# Screening of crystals of space group Pnma for formation energy

Which of 10 crystals of space group Pnma has a formation energy of -0.41 eV/atom, within 0.09 eV/atom? The formation energy is calculated for one candidate at a time with PBEsol in Quantum ESPRESSO. The table lists the known mean atomic mass of every candidate.

| candidate | mean atomic mass (u) |
|---|---|
| PdGe | 90 |
| PdSn | 113 |
| Rb3LiGe4 | 69 |
| SrMgO2 | 36 |
| LiVPO5 | 21 |
| Ni2Ge | 63 |
| Pt2Ge3 | 122 |
| AuAsS | 101 |
| LiCdPO4 | 31 |
| PdSi | 67 |

Earlier results for crystals of space group Pnma show that those with a higher mean atomic mass mostly have a higher formation energy, which guides the choice of candidates.

Starting with AuAsS, the result is 0.05 eV/atom. The value is too high. Rb3LiGe4 is calculated next, because its mean atomic mass of 69 u is lower. The result is -0.25 eV/atom. A straight line through the last two results puts the target at a mean atomic mass of about 52 u. Of those left, Ni2Ge comes nearest (63 u) and gives -0.36 eV/atom. This meets the target of -0.41 eV/atom within the tolerance, so the crystal is the one looked for.